Here the question is which of 10 crystals of three elements reaches a longitudinal speed of sound of 3.0 km/s, within 0.2 km/s. We answer it by calculating one candidate after another with PET-MAD-S 1.6 in UPET.

Previous calculations fix the mean nearest-neighbour distance of every candidate. The table below gathers these results.

```
candidate         mean nearest-neighbour distance (Å)
MgSnBi2 (R3m)                                  2.8685
ZnCdTe2 (Pmc2_1)                               2.6962
Hf6CN5 (P-3m1)                                 2.2633
Ti2NbN3 (I4/mmm)                               2.1088
Zr3HfN4 (P-6m2)                                2.2736
HfTi3C4 (P4/mmm)                               2.1613
Cu3AsS4 (I-42m)                                2.2722
ZrVSi2 (Pmmm)                                  2.6531
ThVB4 (Cmmm)                                   2.0193
MgSnO3 (R-3)                                   2.0394
```

Earlier results indicate that, within crystals of three elements, the longitudinal speed of sound is mostly lower where the mean nearest-neighbour distance is larger. This trend guides the selection.

A calculation for Ti2NbN3, the first candidate, yields 8.2 km/s. To bring the result down, the next candidate is MgSnBi2, whose mean nearest-neighbour distance of 2.8685 Å is larger. It gives 2.6 km/s. That is too low, so the next candidate has a smaller mean nearest-neighbour distance: ZnCdTe2, at 2.6962 Å. It gives 3.3 km/s. The search finds no crystal that meets the target. Its rule and the data collected so far limit the mean nearest-neighbour distance of the wanted crystal to the range from 2.6962 Å to 2.8685 Å, but the list of untried candidates contains none in that range. ZnCdTe2 gives the nearest value, 3.3 km/s.